One candidate at a time, PBEsol calculations in Quantum ESPRESSO give the minimum direct gap of 14 films that contain nitrogen until one reaches 0.59 eV, within 0.08 eV. Earlier calculations give the mean nearest-neighbour distance of each candidate:

| candidate | crystal structure | film | mean nearest-neighbour distance (Å) |
|---|---|---|---|
| GaN(110) | zinc blende | 6.4 Å | 1.8867 |
| AlIn3N4(11-20) | P3m1 | 8.6 Å | 2.0114 |
| AlGa2N3(11-20) | P3m1 | 9.5 Å | 1.8773 |
| TaNO(100) | C2/m | 12.4 Å | 1.9285 |
| Sc4GaN5(110) | C2/m | 8.9 Å | 2.0430 |
| Al2GaP2N(010) | – | 12 Å, N at the surface | 2.1643 |
| YScInN3(100) | C2/m | 14.7 Å | 2.1987 |
| ScGaN2(11-20) | R3m | 6.6 Å | 1.9322 |
| CdCN2(110) | I-42d | 10.3 Å | 1.4520 |
| HfNbNO3(100) | P2_1 | 9.9 Å | 1.9790 |
| MgZnNF(11-20) | P-6m2 | 5.3 Å | 1.9570 |
| GaBN2(11-20) | R3m | 8.6 Å | 1.6052 |
| Si3N4(0001) | – | 7 Å, N at the surface | 1.6809 |
| CsReN2F2(001) | C2/c | 6.1 Å | 1.9790 |

In earlier results on films that contain nitrogen, mean nearest-neighbour distances and minimum direct gaps mostly move in opposite directions: a larger mean nearest-neighbour distance, a smaller minimum direct gap. That guides the choice.

To begin, HfNbNO3(100) was calculated. It gives 2.57 eV.

To bring the value down, the next candidate has a larger mean nearest-neighbour distance: YScInN3(100) (2.1987 Å). It returns 0.53 eV.

That matches 0.59 eV within the tolerance, so this is the crystal.